Using Quantum ESPRESSO 7.5 and PBE, the density of states at the Fermi level of 9 crystals of space group P4/mmm is calculated one candidate at a time until a value of 1.158 states/eV per atom within 0.040 states/eV per atom is found. The crystal structures had been relaxed beforehand with PBEsol. The mean atomic mass is already known for each candidate and is listed below.

| candidate | mean atomic mass (u) |
|---|---|
| HfNbNi2 | 97 |
| Ba2HfNbO6 | 64 |
| Mg2HfNbO6 | 42 |
| Ba2ZrNbO6 | 55 |
| Zr2CN | 52 |
| Sr2HfNbO6 | 54 |
| HfVNi2 | 87 |
| HfNbPb2O6 | 78 |
| HfTaNi2 | 119 |

Among crystals of space group P4/mmm, a higher mean atomic mass has mostly gone with a higher density of states at the Fermi level in earlier results. The choice of candidate is guided by this.

The first candidate is Zr2CN, with a calculated density of states at the Fermi level of 0.244 states/eV per atom. With the result too low, HfNbNi2 is calculated next, as its mean atomic mass of 97 u is higher. The value obtained is 1.141 states/eV per atom. This crystal is therefore the one sought, and the search ends after two runs.